The aim here is to find the pressure at which NbAu2 (P6/mmm) has a density of 16.17 g/cm³, to within 0.05 g/cm³, using r2SCAN in GPAW. Runs are only possible at the following settings: 0, 4, 8 and 12 GPa.

The search begins at 0 GPa, with a result of 15.48 g/cm³. So far the value is too low. Since pressure raises the density, the next run moves to the side that this points to, with 4 GPa, and gives 15.78 g/cm³. A linear estimate from the last two results puts the target near 9.2 GPa. We therefore run at 8 GPa, the closest available setting, and obtain 16.06 g/cm³. That moved toward the target without reaching it, so the next run goes further, to 12 GPa, and gives 16.33 g/cm³. The search ends without a setting that meets the tolerance. The target of 16.17 g/cm³ lies between the results for 8 GPa and 12 GPa, two neighbouring settings, but neither is close enough. The nearer of the two is 8 GPa, with 16.06 g/cm³, and a straight line between the two results reaches the target at about 9.6 GPa.